Calculations with AM05 in Quantum ESPRESSO 7.5 are used, one candidate at a time, to find which of 12 crystals of three elements reaches a Fermi velocity of 7.284 ×10⁵ m/s, allowing 0.200 ×10⁵ m/s. For each candidate the volume per atom is already known from earlier calculations, and these values are collected in the following table.

```
candidate  structure  volume per atom (Å³)
Al2CuAu        P-3m1                  16.4
ScNbC2          R-3m                  11.5
InHgO         P4/mmm                  18.9
ZrVC2          P-6m2                  12.7
TiTaN2         P-3m1                  10.1
FeCoNi2        P-3m1                  10.5
InAuO         P4/mmm                  17.2
IrRuSi2       P4/mmm                  12.7
NbRuMo2       P4/mmm                  15.3
CuRh2Sn      Heusler                  14.3
LiInO         P4/mmm                  13.4
NbRuN2         P-6m2                  10.3
```

Earlier results for crystals of three elements show that those with a larger volume per atom mostly have a higher Fermi velocity, and this guides the choice of candidates.

1. First to be calculated is ScNbC2, which comes out at 5.359 ×10⁵ m/s.
2. That is too low, so a crystal with a larger volume per atom is chosen next: CuRh2Sn, whose volume per atom is 14.3 Å³. It gives 5.198 ×10⁵ m/s.
3. With CuRh2Sn the value went the wrong way, despite what the volume per atom suggested, so more than the volume per atom is at work here. Further candidates follow. To bring the result up, a crystal with a larger volume per atom is needed, and InAuO, with a volume per atom of 17.2 Å³, gives 5.657 ×10⁵ m/s.
4. Since the result lies below the target, the next candidate should have a larger volume per atom. The crystal InHgO, with 18.9 Å³, gives 7.106 ×10⁵ m/s.

This meets the target of 7.284 ×10⁵ m/s within the tolerance, so this crystal is the match, after four runs.